I want to find, among 11 crystals that contain tantalum, one with a density of states near the Fermi level of 0.405 states/eV per atom, within 0.020 states/eV per atom. I compute the candidates one after another with AM05 in SIESTA.

The table below lists the volume per atom of each candidate, taken from earlier calculations.

| candidate | volume per atom (Å³) |
|---|---|
| HfTi2TaN4 (P2/m) | 10.147 |
| Ti2TaSi2 (P4/mbm) | 14.966 |
| TaN (WC type) | 10.617 |
| TaMo (CsCl type) | 16.346 |
| Ta2SbPS2 (Cm) | 18.617 |
| BaTaO3 (cubic perovskite) | 13.564 |
| Ta3NiSi4 (Pm) | 14.267 |
| Ta2W3 (C2/m) | 16.338 |
| TaCu (Cmcm) | 14.469 |
| Ta2C (CdI2 type) | 13.534 |
| Ta5Mo3 (R32) | 17.040 |

Among crystals that contain tantalum, a larger volume per atom has mostly gone with a higher density of states near the Fermi level in earlier results. I let this guide my choice.

For the first candidate, TaMo, the result is 0.595 states/eV per atom.

The value is above the target. I move to TaCu, whose volume per atom is smaller (14.469 Å³), and obtain 0.694 states/eV per atom.

For TaCu, the value went the wrong way, contrary to the rule of thumb, so the volume per atom does not decide everything. I go on. With the result above the target, I go to a smaller volume per atom and calculate HfTi2TaN4 (10.147 Å³). It gives 0.403 states/eV per atom.

That matches the target of 0.405 states/eV per atom within the tolerance, and I stop after three runs.